# Crystals that contain cadmium: looking for a chosen band gap

Using PW91 in FLEUR MaX-R8.1, we go through 12 crystals that contain cadmium one by one, looking for a band gap of 0.699 eV within 0.040 eV. We took structures that had already been relaxed with PBE.

Below is the mean atomic mass for all candidates, known before the search starts.

| candidate | mean atomic mass (u) |
|---|---|
| Mg3Cd5Te8 (Pm) | 103.5 |
| CdSe (rock salt) | 95.7 |
| Cd3Se2S (Cm) | 87.9 |
| HgCdTe2 (R3m) | 142.1 |
| Zr4CdGeC2 (P-6m2) | 71.7 |
| BaCd3Se4 (Pm-3m) | 98.8 |
| CdPtPb (half-Heusler) | 171.6 |
| CdS (wurtzite) | 72.2 |
| CdS (zinc blende) | 72.2 |
| Cd3HgS4 (Pm) | 83.3 |
| Cd3HgSeS3 (P3m1) | 89.1 |
| CaCdSeS (Pmm2) | 65.9 |

Among crystals that contain cadmium, a higher mean atomic mass has mostly gone with a smaller band gap in earlier results. We use that to guide the choice.

The first candidate is CdPtPb, and its band gap comes out as 0.000 eV. That is too low, so a crystal with a lower mean atomic mass is next: HgCdTe2, whose mean atomic mass is 142.1 u. It gives 0.000 eV. Below the target. Mg3Cd5Te8 has a lower mean atomic mass, 103.5 u, and gives 1.095 eV. The search stops here without a match. Going by the results so far and the rule that guided the search, the crystal we are after should have a mean atomic mass between 103.5 u and 142.1 u, but none of the candidates not yet tried falls in that range. The closest result came from Mg3Cd5Te8, at 1.095 eV. This took three runs in total.